Which of 11 crystals that contain germanium has a minimum direct gap of 0.519 eV, within 0.070 eV? We calculate the minimum direct gap of one candidate at a time with PBE in CP2K. The atomic positions and cell shapes are relaxed beforehand with PBEsol.

The search can draw on the mean atomic mass, known for all candidates and listed below.

```
candidate     structure  mean atomic mass (u)
HfSi2GeSn2N8         Cm                 46.91
Sc2GeSnSb2S8       C222                 55.80
SiGeSnCO8          Imm2                 29.95
Cd2GeSnO6            R3                 51.22
SiGe3O8            P2/m                 31.16
Si5Ge                Pm                 35.51
Zr2SiGeO8          Pmm2                 34.26
Si2Ge                Cm                 42.93
ZrSiGe2O6          Pmm2                 36.06
Zr2SiGeO8          P3m1                 34.26
Zr2TiGeO8          C2/m                 35.91
```

Among crystals that contain germanium, a higher mean atomic mass mostly goes with a smaller minimum direct gap, according to earlier results. The search uses this to pick its next candidate.

SiGe3O8 goes first, with a minimum direct gap of 2.071 eV. That is too high, so we pick a crystal with a higher mean atomic mass: Si2Ge, with 42.93 u. It gives 0.544 eV. The result meets the target of 0.519 eV, so this crystal is the answer.